The maximum atomic spin moment should be 1.5 μB, within 0.1 μB. Candidates: 13 crystals that contain vanadium, calculated in turn with PBE in VASP 6.6.1. Earlier calculations give the density of states near the Fermi level of each candidate:

| candidate | structure | DOS within 0.2 eV of the Fermi level (states/eV per atom) |
|---|---|---|
| VMnB4 | Pmmm | 0.4 |
| VAu4 | I4/m | 0.9 |
| Hf2VN3 | I4/mmm | 0.4 |
| VCr3C4 | Pmmm | 0.9 |
| TiVMnCo | P4mm | 0.9 |
| Ba2VFeO6 | P4/mmm | 0.3 |
| Zr2VN3 | I4/mmm | 0.5 |
| NbVO4 | P-4m2 | 0.2 |
| Zr2HfVN4 | P4mm | 0.5 |
| VPbSbN | P3m1 | 0.6 |
| V6NiSi | Pm-3 | 1.6 |
| V2GaIn2Sb5 | Imm2 | 0.4 |
| HfVAsP | Imm2 | 0.6 |

In earlier results for crystals that contain vanadium, density of states near the Fermi level and maximum atomic spin moment mostly move in opposite directions: a higher density of states near the Fermi level goes with a smaller maximum atomic spin moment. The next candidate is chosen on that basis.

Run 1, HfVAsP: 0.6 μB.

To bring the value up, NbVO4 is chosen for its lower density of states near the Fermi level (0.2 states/eV per atom). Result: 1.7 μB.

A linear estimate puts the target at a density of states near the Fermi level of about 0.3 states/eV per atom. Ba2VFeO6 comes nearest with 0.3 states/eV per atom and yields 3.3 μB.

The result for Ba2VFeO6 moved away from the target, against the rule of thumb. Density of states near the Fermi level is not all that counts. The search continues. To bring the value down, Zr2HfVN4 is chosen for its higher density of states near the Fermi level (0.5 states/eV per atom). Result: 1.5 μB.

The result is close enough to 1.5 μB, and the search ends with this crystal.